Finding the biaxial strain in the (001) plane that gives VWC2 (Pmm2) a set volume per atom

The task: find the biaxial strain in the (001) plane that gives VWC2 (Pmm2) a volume per atom of 9.29 Å³, within 0.03 Å³. We calculate with r2SCAN in GPAW. Only a fixed set of settings is available: -4.5, -3, -1.5 and 0 %.

Run one uses 0 % and yields 9.87 Å³. Our current result is too high. Because stretching a crystal usually gives it more volume, we choose -3 % next. That run gives 9.47 Å³.

The last two runs give a linear estimate of about -4.4 %. We choose -4.5 %, the closest setting, and find 9.27 Å³. We are within the tolerance now, and the search stops after three runs.